At which strain along [0001] under uniaxial stress does the volume per atom of ScAlInN3 (P3m1) come to 10.89 Å³, within 0.01 Å³? Calculations with PBEsol in Quantum ESPRESSO 7.5 answer this. Results are available for 0, +1, +2 and +3 %, and nowhere in between.

First, at 0 %: 10.67 Å³. The value so far is too low. Since stretching a crystal usually gives it more volume, the next run uses +2 %, which gives 10.81 Å³. Following a straight line through the last two points, the target should be reached near +3.1 %. At +3 %, the closest available setting, the result is 10.89 Å³. That is within the tolerance. The setting sought is +3 %, with 10.89 Å³, found after three runs.